### Results of the transverse speed of sound search over crystals of space group Imm2 that contain nitrogen

The question was which of 9 crystals of space group Imm2 that contain nitrogen has a transverse speed of sound of 3.71 km/s, within 0.06 km/s. I calculated the transverse speed of sound one candidate at a time with MACE-MPA-0+D3(BJ) in MACE 0.3.16. Here are the known values of the mean atomic mass for all the candidates.

| candidate | mean atomic mass (u) |
|---|---|
| AlGa2N3 | 35 |
| Ge3Sn3N8 | 49 |
| Al2B3PN4 | 17 |
| YScInN3 | 48 |
| ScGa2N3 | 38 |
| Al3PN2 | 23 |
| Zr3Ge3N8 | 43 |
| Ga2InN3 | 49 |
| TaNbN2 | 75 |

For crystals of space group Imm2 that contain nitrogen, previous results suggest that the mean atomic mass and the transverse speed of sound mostly move in opposite directions. Candidates with a higher mean atomic mass should therefore have a lower transverse speed of sound, and I chose on that basis. Al2B3PN4 came first and gave 5.94 km/s. The value was above the target. Going to a higher mean atomic mass meant Ge3Sn3N8, at 49 u, which gave 3.77 km/s. Since this is within the tolerance, this crystal is the answer, found after two runs.